Which of 9 crystals that contain palladium has a maximum atomic spin moment of 2.0 μB, within 0.1 μB? To find out, the maximum atomic spin moment was calculated for one candidate after another with PBE in FLEUR MaX-R8.1. Prior to the calculations reported here, each structure was relaxed with PBEsol.

The density of states near the Fermi level of each candidate is already known from earlier calculations and is listed in the table below.

| candidate | DOS within 0.2 eV of the Fermi level (states/eV per atom) |
|---|---|
| FePd (WC type) | 0.9 |
| MnFe6PdPt2 (P4mm) | 0.9 |
| Ni3Pd2Pt3 (Pmmm) | 1.6 |
| MnFePd6 (Fm-3m) | 0.8 |
| MnCoPdPt5 (Pmm2) | 1.2 |
| Fe2Pd3Pt3 (P4mm) | 1.0 |
| CoNiPd2 (P2/m) | 1.3 |
| Fe4Co5Pd (Cmmm) | 0.9 |
| FeCoCuPd (Pmmm) | 0.8 |

Previous results indicate that, for crystals that contain palladium, those with a higher density of states near the Fermi level tend to have a smaller maximum atomic spin moment. I used this to select the candidates.

First, Ni3Pd2Pt3 was calculated, and the result is 0.8 μB. Since the result is too low, I moved to MnCoPdPt5, whose density of states near the Fermi level is lower at 1.2 states/eV per atom, and this gives 3.4 μB. Since the result is too high, I moved to CoNiPd2, whose density of states near the Fermi level is higher at 1.3 states/eV per atom, and this gives 2.0 μB. This is within the tolerance, so this crystal is the one that was being looked for.